# Target density of states near the Fermi level within crystals that contain gold

Among 9 crystals that contain gold, one with a density of states near the Fermi level of 0.427 states/eV per atom within 0.008 states/eV per atom is sought. PBE+D4 calculations in CP2K, one candidate at a time. From previous calculations, the candidates have the following volumes per atom:

<table>
<tr><th>candidate</th><th>structure</th><th>volume per atom (Å³)</th></tr>
<tr><td>ZnAu</td><td>CsCl type</td><td>15.5</td></tr>
<tr><td>AgAu2</td><td>P6_3/mmc</td><td>17.4</td></tr>
<tr><td>MgAuBi</td><td>P4/nmm</td><td>23.9</td></tr>
<tr><td>Li2AuAsTe4</td><td>P-42m</td><td>29.4</td></tr>
<tr><td>Ga2Au</td><td>antifluorite</td><td>18.9</td></tr>
<tr><td>Li2AuP</td><td>P6_3/mmc</td><td>14.9</td></tr>
<tr><td>ZnAu</td><td>R-3m</td><td>15.8</td></tr>
<tr><td>AlAu2</td><td>P6_3/mmc</td><td>16.4</td></tr>
<tr><td>AuSe3</td><td>P4/mmm</td><td>21.6</td></tr>
</table>

Previous results for crystals that contain gold mostly pair a larger volume per atom with a higher density of states near the Fermi level, and candidates are chosen accordingly.

1. Candidate 1 is ZnAu (CsCl type), with a density of states near the Fermi level of 0.235 states/eV per atom.
2. Since the result falls short, the next pick has a larger volume per atom: MgAuBi at 23.9 Å³, yielding 0.299 states/eV per atom.
3. Since the target is undershot, the next candidate is Li2AuAsTe4, whose volume per atom is larger at 29.4 Å³, and it returns 0.431 states/eV per atom.

This crystal is the one looked for, and the search ends here.